We search 8 crystals of space group R3m that contain nitrogen for one with a bulk modulus of 125.82 GPa within 5.00 GPa, calculating the bulk modulus with MACE-MPA-0 in MACE for one candidate at a time. We collect the formation energy of the candidates, taken from earlier calculations, in the following table.

| candidate | formation energy (eV/atom) |
|---|---|
| ZrTi2NbN4 | −1.547 |
| ZrMoCN | −0.746 |
| Ti2NbVN4 | −1.379 |
| HfMoCN | −0.815 |
| Sc3In2N5 | −0.959 |
| InBAsN | −0.046 |
| MgGeN2 | −0.441 |
| TiMoCN | −0.780 |

We rely on earlier results for crystals of space group R3m that contain nitrogen, in which a higher formation energy mostly accompanies a lower bulk modulus, to select among the candidates.

1. The first candidate, TiMoCN, gives 252.91 GPa.
2. To bring the value down, we select InBAsN, whose formation energy of −0.046 eV/atom is higher, and obtain 71.37 GPa.
3. The straight line through the last two results meets the target at a formation energy of about −0.266 eV/atom, so MgGeN2, with −0.441 eV/atom, comes next. It gives 123.06 GPa.

This crystal meets the requirement, and no further candidates need checking.